At which share of As replaced by Sb does the formation energy of Al3As2P (Cm) reach -0.481 eV/atom, within 0.010 eV/atom? We answer this with PET-OMAD-S calculations in UPET. The setting must come from the list 0, 25, 50, 75 and 100 %, as these are the only values at which a run is possible.

We begin at 25 % and obtain -0.402 eV/atom. We are above the target but cannot yet tell which way to move, so we calculate at 50 % as well. This gives -0.335 eV/atom.

The last run lies further from the target than the one before, so we cross to 0 %. It returns -0.474 eV/atom. The value falls within the tolerance, which concludes the search.